The goal is a density of 4.43 g/cm³, within 0.01 g/cm³, for GaIn5P6 (P3m1). The setting to adjust is the biaxial strain in the (0001) plane, and each run uses PET-OMat-S in UPET 0.3.1. Runs can only be set up at the following settings: -2, -1, 0, +1 and +2 %.

The search begins at 0 %, which gives 4.50 g/cm³. So far the result is too high, and it is known that stretching a crystal usually lowers its density. The search therefore continues with +2 % and obtains 4.36 g/cm³. Next, a linear estimate from the last two runs gives about +1.0 %, so the run is made at +1 %. It gives 4.43 g/cm³. The target of 4.43 g/cm³ is now met within the tolerance, and the search is complete.